For Pb4Te3Se (Pm-3m), the question is which strain along [110] under uniaxial stress yields a density of 8.659 g/cm³, within 0.006 g/cm³. The answer is sought through LDA calculations performed with CP2K. The runs were restricted to -2, -1, 0, +1 and +2 %, and no other settings can be evaluated.

The search begins at 0 %, which gives 8.686 g/cm³. At this stage the result is too high. It is known that stretching a crystal usually lowers its density. The search therefore moves to +1 %, where the value is 8.656 g/cm³. This lies within the tolerance, and the search ends here. Interpolation between the calculated points gives about +0.90 % for a value of exactly 8.659 g/cm³.